For Zr4V4ReW3 (C2/m), the strain along [100] under uniaxial stress that gives a transverse strain of -0.7 %, within 0.1 %, is sought with PBE calculations in VASP 6.6.1. Runs can be made at -2, -1, +1 and +2 % and at no other settings.

At +1 %, the result is -0.4 %. Because a crystal that is stretched in one direction usually shrinks across it, a value that is too high points to +2 %. That setting gives -0.7 %. That meets the target of -0.7 % within tolerance. The search stops here, after two runs.